Screening crystals that contain selenium for a target minimum direct gap

Which of 10 crystals that contain selenium has a minimum direct gap of 0.71 eV, within 0.04 eV? To find out, the minimum direct gap is calculated with rev-vdW-DF2 in VASP 6.6.1, one candidate at a time. Previous calculations supply the starting point here, namely the mean nearest-neighbour distance of each candidate:

```json
[
  {"candidate": "Ga3SbTe4Se2", "structure": "Pm", "mean nearest-neighbour distance (Å)": 2.65},
  {"candidate": "SnSeS", "structure": "P6_3mc", "mean nearest-neighbour distance (Å)": 2.66},
  {"candidate": "Al3PSeS2", "structure": "Cm", "mean nearest-neighbour distance (Å)": 2.32},
  {"candidate": "PtSnSe2S2", "structure": "P3m1", "mean nearest-neighbour distance (Å)": 2.55},
  {"candidate": "PdSeO3", "structure": "P2_1/m", "mean nearest-neighbour distance (Å)": 1.81},
  {"candidate": "Zr3Se5S", "structure": "P3m1", "mean nearest-neighbour distance (Å)": 2.67},
  {"candidate": "Sc3SbTe4Se2", "structure": "Pm", "mean nearest-neighbour distance (Å)": 2.81},
  {"candidate": "Pb3SeO6", "structure": "Cmcm", "mean nearest-neighbour distance (Å)": 1.99},
  {"candidate": "Sn8Se7S", "structure": "Pm", "mean nearest-neighbour distance (Å)": 2.76},
  {"candidate": "WTeSe", "structure": "R3m", "mean nearest-neighbour distance (Å)": 2.62}
]
```

The choice is guided by a trend seen in earlier results for crystals that contain selenium: those with a larger mean nearest-neighbour distance mostly have a smaller minimum direct gap.

The search starts with WTeSe, which gives 1.37 eV. Being too high, the result points towards a larger mean nearest-neighbour distance, so Sn8Se7S is tried next. Its mean nearest-neighbour distance is 2.76 Å, and it yields 0.69 eV. The result sits close enough to the target to settle the matter, and the search ends with this crystal after two runs.